# Selection of a crystal with a given formation energy from crystals that contain indium

Among 13 crystals that contain indium, a crystal with a formation energy of −1.1728 eV/atom (tolerance 0.0800 eV/atom) is sought. Each candidate is calculated separately with r2SCAN in VASP.

Candidates and their known mean atomic mass:

```json
[
  {"candidate": "YInP2", "structure": "P4/mmm", "mean atomic mass (u)": 66.4},
  {"candidate": "Al7Ga2InSb6As4", "structure": "Pm", "mean atomic mass (u)": 73.7},
  {"candidate": "InAgO", "structure": "P4_222", "mean atomic mass (u)": 79.6},
  {"candidate": "InBN2", "structure": "P-6m2", "mean atomic mass (u)": 38.4},
  {"candidate": "Sc6AlInN8", "structure": "C2/m", "mean atomic mass (u)": 32.7},
  {"candidate": "AlGaIn3N5", "structure": "R3m", "mean atomic mass (u)": 51.1},
  {"candidate": "Sr2TaInO6", "structure": "C2/m", "mean atomic mass (u)": 56.7},
  {"candidate": "In3SbP2", "structure": "I-4m2", "mean atomic mass (u)": 88.0},
  {"candidate": "InNi4Bi", "structure": "P-6m2", "mean atomic mass (u)": 93.1},
  {"candidate": "Al4InP4N", "structure": "R3m", "mean atomic mass (u)": 36.1},
  {"candidate": "AlInB2N4", "structure": "Cm", "mean atomic mass (u)": 27.4},
  {"candidate": "In4B2As3P3", "structure": "Cm", "mean atomic mass (u)": 66.5},
  {"candidate": "Y2ScAl2InN6", "structure": "C2/m", "mean atomic mass (u)": 39.6}
]
```

Earlier results for crystals that contain indium show that those with a higher mean atomic mass mostly have a higher formation energy. This guides the choice of candidates.

1. The search begins with Sc6AlInN8, which gives −1.7698 eV/atom.
2. The value is too low. AlGaIn3N5, with its higher mean atomic mass of 51.1 u, is calculated next and yields −0.4374 eV/atom.
3. Joining the last two results by a straight line gives a mean atomic mass of about 40.9 u for the target. The closest candidate left is Y2ScAl2InN6, at 39.6 u, which yields −1.3262 eV/atom.

Outcome: no match. Expected range of mean atomic mass, derived from the results so far and the search rule: 39.6 u to 51.1 u. Untried candidates within this range: none. Closest computed value: −1.3262 eV/atom, for Y2ScAl2InN6. Runs performed: three runs.